Using PBE in VASP, we calculate the density of one candidate at a time, looking among 11 crystals of two elements for one that gives 2.359 g/cm³ within 0.300 g/cm³. We already have the mean atomic mass for all the candidates, as listed here.

```
candidate,structure,mean atomic mass (u)
TiAl,CsCl type,37.42
MoS,P2_13,64.00
Sr4O3,Cm,56.93
Al4N3,Pm-3m,21.42
AlTl2,P6/mmm,145.25
Si3Se2,I-4m2,48.44
Cu3Pd,Cu3Au type,74.26
NaIr2,P4_2/nmc,135.81
LiSm,rock salt,78.65
Al5Cl,F-43m,28.39
NaCr,CsCl type,37.49
```

Among crystals of two elements, earlier results show that the density is mostly higher when the mean atomic mass is higher. This guides our choice of candidate.

To begin, we take LiSm, which gives 4.399 g/cm³. We are above the target, so we go to Si3Se2, whose mean atomic mass of 48.44 u is lower. This gives 3.126 g/cm³. If the mean atomic mass and the result were linked by a straight line, the target would sit at about 30.24 u. We choose Al5Cl, whose mean atomic mass of 28.39 u is closest, and get 2.414 g/cm³. This is within the tolerance of the target, so this crystal is the one we were looking for.